**Selection of films that contain cadmium by surface energy**

For 8 films that contain cadmium, the surface energy is not yet known. The crystal that reaches 0.427 J/m², within 0.010 J/m², is located by calculating the candidates successively with PBEsol in CP2K.

The table below gives, for each candidate, the mean nearest-neighbour distance obtained in earlier calculations.

```
candidate       crystal structure    film  mean nearest-neighbour distance (Å)
CdGeAs2(110)                I-42d   8.4 Å                                 2.49
CdSe(11-20)             NiAs type   6.1 Å                                 2.59
CdPbSe2(10-10)             P6_3mc   3.7 Å                                 2.67
CdPbTe2(11-20)               R-3m   6.6 Å                                 2.94
In3Cd(0001)              P6_3/mmc  10.8 Å                                 3.24
CdO(11-20)               wurtzite   3.6 Å                                 2.22
V2CdO6(010)                  C2/m   7.2 Å                                 1.75
ZnCdO2(010)                Pmc2_1   6.0 Å                                 1.97
```

Among films that contain cadmium, a larger mean nearest-neighbour distance has generally gone together with a lower surface energy in earlier results, and the search makes use of this. Starting with CdPbSe2(10-10), one obtains a surface energy of 0.291 J/m². Since the value is too low, CdO(11-20) is calculated next, its mean nearest-neighbour distance (2.22 Å) being smaller. The result is 0.690 J/m². The last two results, joined by a straight line, suggest a mean nearest-neighbour distance of about 2.52 Å. Among the candidates not yet calculated, CdGeAs2(110) (2.49 Å) is closest. It gives 0.549 J/m². A straight line through the preceding two results points to a mean nearest-neighbour distance of about 2.72 Å. The candidate nearest this value is CdSe(11-20) (2.59 Å), for which 0.421 J/m² is obtained. This crystal is the one sought, and the search concludes after four runs.